Target: a change in volume per atom of 1.1 %, within 0.1 %. The candidates are 12 cadmium-doped crystals. We run PBE calculations in the unnamed plane-wave code, one crystal after another.

Earlier calculations give the distance to the site's neighbours of each candidate. The table below lists them.

| candidate | crystal structure | defect | mean distance to neighbours (Å) |
|---|---|---|---|
| Al4Cu3 | C2/m | Cd-doped, cell of 35 atoms | 2.802 |
| LaYAl2O6 | Imm2 | Cd-doped, cell of 40 atoms | 2.168 |
| Hf6NiSb2 | P-62m | Cd-doped, cell of 27 atoms | 3.006 |
| Sn4As3 | R-3m | Cd-doped, cell of 28 atoms | 2.824 |
| CrFeO3 | R-3 | Cd-doped, cell of 40 atoms | 2.134 |
| HfZn2SnO6 | R3 | Cd-doped, cell of 40 atoms | 2.184 |
| Zn3Ag3Sn2 | Pmm2 | Cd-doped, cell of 32 atoms | 3.000 |
| Al10WMo | P312 | Cd-doped, cell of 48 atoms | 2.843 |
| Al2Os | I4/mmm | Cd-doped, −1.6% biaxial strain in the (001) plane, cell of 48 atoms | 2.846 |
| Cr4AlCuS8 | F-43m | Cd-doped, cell of 28 atoms | 2.620 |
| In2Ni3S2 | R-3m | Cd-doped, cell of 28 atoms | 2.812 |
| Sc6In2CN | Fm-3m | Cd-doped, cell of 40 atoms | 3.177 |

We pick candidates using earlier results for cadmium-doped crystals. In that group, a larger distance to the site's neighbours mostly means a smaller change in volume per atom.

For Cd-doped In2Ni3S2, the first candidate, we get −0.1 %. The value falls short. Cd-doped Cr4AlCuS8 has a smaller distance to the site's neighbours, namely 2.620 Å. We calculate it and get 2.3 %. A straight line through the last two points hits the target near a distance to the site's neighbours of 2.716 Å. The best remaining match is Cd-doped Al4Cu3, at 2.802 Å. Its result is 1.1 %. This is the crystal the search was after. It took three runs to find it.